Target effective hole mass for Li4ZrTiSi2O10 (P4mm): search over biaxial strain in the (001) plane

For Li4ZrTiSi2O10 (P4mm), the biaxial strain in the (001) plane giving an effective hole mass of 1.587 mₑ within 0.003 mₑ is located by calculations with LAK in VASP 6.6.1. Runs can be performed at -2.4, -1.2, 0, +1.2 and +2.4 %, and at no other setting.

The first run, at +1.2 %, gives 1.593 mₑ. The result exceeds the target. To establish the direction, a second run is made at +2.4 %. It gives 1.586 mₑ. This is within the tolerance, and the search was stopped after two runs. Interpolation between the runs gives about +2.23 % as the setting for exactly 1.587 mₑ.